The task was to find the isotropic strain that brought the pressure of SnO2 (rutile) to 8 GPa, within 1 GPa. Calculations were done with LDA in the unnamed code. Only the settings -3, -2.4, -1.8, -1.2 and -0.6 % were accessible to the calculations.

At -3 %, the first result was 24 GPa. The value was too high. Since compressing the lattice raises the pressure, the next run used -1.8 %, which gave 13 GPa. A straight line through the last two runs reached the target at about -1.25 %. The nearest available setting was -1.2 %, which gave 8 GPa. That result lay close enough to the target of 8 GPa, so no further runs were made.